You wanted to know what biaxial strain in the (100) plane brings the volume per atom of SiGeSn2O8 (I-4) to 10.09 Å³, give or take 0.01 Å³. I ran PBEsol calculations in VASP 6.6.1 to find out. Bear in mind that the only settings available for runs are -0.75, 0, +0.75 and +1.5 %.

To begin with I did a run at +0.75 % and got 10.17 Å³. So far the value had come out too high. As stretching a crystal usually gives it more volume, the sensible next step was 0 %, and that run gave 10.09 Å³. That falls within the tolerance, so no further runs were needed.